The goal: among 14 crystals that contain beryllium, find a band gap of 2.202 eV. Within 0.090 eV is fine. The band gap comes from PBE, run in SIESTA, candidate by candidate.

The table lists the mean atomic mass for each candidate. We have those numbers already.

| candidate | mean atomic mass (u) |
|---|---|
| BaBeSe2 (P3m1) | 76 |
| BeAu (CsCl type) | 103 |
| BaBeS2 (P3m1) | 53 |
| Zn2Be (Amm2) | 47 |
| BeTe (NiAs type) | 68 |
| BeSiN2 (Pna2_1) | 16 |
| Be3CdSe2S2 (P3m1) | 45 |
| BeFeNi2 (P4/mmm) | 46 |
| BeAu (P2_13) | 103 |
| Be3CdTe2S2 (R3m) | 57 |
| La2Be3Sb4 (P-6m2) | 88 |
| ZnBe3Hg2Te6 (P3m1) | 105 |
| Be3CdO4 (Amm2) | 25 |
| NaBeAs (P6_3/mmc) | 36 |

In crystals that contain beryllium, earlier results link the two the other way round. A higher mean atomic mass mostly means a smaller band gap. We let that steer the choice.

1. First candidate: BeAu (P2_13). Result: 0.000 eV.
2. The value is too low, so we move to a lower mean atomic mass. We take Be3CdTe2S2 (57 u) and get 1.630 eV.
3. Linear estimate: a mean atomic mass of about 41 u. Closest remaining: Be3CdSe2S2, at 45 u. Value: 2.240 eV.

Good. This is the crystal we wanted.